For AlGa2As3 (Imm2), the thickness of a film with (100) faces is varied until the ionisation energy equals 5.09 eV within 0.01 eV. Each run is a PBEsol calculation in GPAW 26.7.0. Only the settings 4, 6, 8.1 and 10.1 Å can be run.

A first calculation at 4 Å returns 5.39 eV. Result of the first run, made at an extreme setting: too high. This leaves settings on one side only. 8.1 Å is run next and gives 5.13 eV. Continuing in the same direction, the run at 10.1 Å gives 5.09 eV. This is within tolerance of the target, and the search ends.